At what share of Cd replaced by Zn does the lattice parameter c of Cd3Se2S (R3) reach 19.6587 Å, to within 0.0700 Å? We answer this with r2SCAN calculations in VASP 6.6.1. Since calculations could be done at 0, 16.7, 66.7, 83.3 and 100 % only, the question must be answered among these values.

The first run, at 16.7 %, gives 20.5922 Å.

The result lies above the target, and the direction is not yet known, so we add a run at 66.7 %. It gives 19.8825 Å.

Fitting a straight line to the last two runs puts the target at about 82 %. We take 83.3 %, as close as we can get, and find 19.6997 Å.

Since this is within the tolerance of the target value, the search is complete after three runs.